### Selecting among crystals that contain silicon by their maximum zone-centre phonon frequencies without LO shift

The aim is to find, among 14 crystals that contain silicon, one with a maximum zone-centre phonon frequency without LO shift of 360.9 cm⁻¹ to within 10.0 cm⁻¹. I compute the maximum zone-centre phonon frequency without LO shift for one candidate at a time using HSE06 in the unnamed plane-wave code. The mean nearest-neighbour distance of each candidate is known from earlier calculations and is listed in the table below.

| candidate | mean nearest-neighbour distance (Å) |
|---|---|
| Cd2Si2AsP3 (C2) | 2.3446 |
| WSi2 (Fddd) | 2.5884 |
| ZnCdSi2As4 (I-4) | 2.4120 |
| Sr2SiO4 (I4/mmm) | 2.0240 |
| ZrTa2SiC4 (P3m1) | 2.0101 |
| Nb2CuSi2 (Immm) | 2.4537 |
| Lu2CdSiO6 (R-3) | 1.9241 |
| NbMoSi4 (C2/m) | 2.6213 |
| PtSiGe (half-Heusler) | 2.5445 |
| Ga2SiS (I-42d) | 2.4004 |
| Li2ZnSiSe2S2 (C2) | 2.2707 |
| SiGePb6O2 (P4/mmm) | 2.6826 |
| TaSi2 (Fddd) | 2.5262 |
| MgCu2SiSe2S2 (Fmm2) | 2.2673 |

Earlier results for crystals that contain silicon show that those with a larger mean nearest-neighbour distance mostly have a lower maximum zone-centre phonon frequency without LO shift. I use this trend to guide the choice of the next candidate.

For the first candidate, ZnCdSi2As4, the calculation gives 400.7 cm⁻¹.

With the result above the target, I move to Nb2CuSi2, whose mean nearest-neighbour distance of 2.4537 Å is larger. The calculation gives 457.4 cm⁻¹.

Contrary to the rule of thumb, Nb2CuSi2 lies further from the target, which shows that the mean nearest-neighbour distance alone does not decide the outcome. Since the value is too high, the next candidate should have a larger mean nearest-neighbour distance. I take WSi2 (2.5884 Å), which yields 419.7 cm⁻¹.

Too high. A crystal with a larger mean nearest-neighbour distance comes next, namely SiGePb6O2 at 2.6826 Å, which gives 361.0 cm⁻¹.

This crystal is the one sought, as its value is close enough to 360.9 cm⁻¹ to meet the tolerance.